Target: a maximum zone-centre phonon frequency without LO shift of 615 cm⁻¹ for NbN (WC type), within 4 cm⁻¹. Setting: biaxial strain in the (10-10) plane. Method: PET-OMat-S in UPET. Calculations are available only at -3.6, -2.4, -1.2 and 0 %.

A first run at 0 % yields 532 cm⁻¹. The search began at an end of the available settings. That result falls short of the target. The next candidate is -2.4 %, on the only side left. It yields 585 cm⁻¹. The last two runs suggest, by a straight line, about -3.8 %. The closest setting we can use is -3.6 %. It yields 615 cm⁻¹. The target is reached within the tolerance. In total, three runs were made.